Target density of YZrHf2 (P-6m2) via control of pressure

Target: density of YZrHf2 (P-6m2) equal to 9.64 g/cm³, tolerance 0.01 g/cm³. Variable: pressure. Method: vdW-DF-C09. Program: SIESTA. Runs are available only at the following settings: 0, 0.5, 1 and 1.5 GPa.

Run 1, at 0 GPa: 9.48 g/cm³. As pressure raises the density, a value that is too low indicates on which side to continue. The next run uses 0.5 GPa and yields 9.53 g/cm³. The last two results, joined by a straight line, put the target near 1.60 GPa. The run is made at 1.5 GPa, the closest available setting, and gives 9.63 g/cm³. This meets the target within the tolerance, which concludes the search.